### Finding the shear strain between [11-20] and [0001] at which AlSb (wurtzite) reaches a chosen minimum direct gap

Using ABINIT 10.8.3 with G0W0@PBE, several runs were made to find the shear strain between [11-20] and [0001] at which AlSb (wurtzite) has a minimum direct gap of 1.35 eV, allowing a difference of 0.01 eV. Before these calculations, the crystal structures were relaxed with PBE, which is another method. It should be kept in mind that runs are possible only at 0, +1.5, +3 and +4.5 %.

The value at 0 %, the first setting tried, is 1.44 eV. Since the first result was too high and it came from the setting at the very end of the range, the search had to move in the only direction left. This led to +1.5 %, which gave 1.43 eV. The change went the right way without reaching the target. Going further, to +3 %, gives 1.40 eV. The last two results suggest, using a straight line, that the target lies at about +5.5 %. The run at +4.5 %, the nearest available setting, gives 1.35 eV. The result is within the tolerance, so the search is complete after four runs.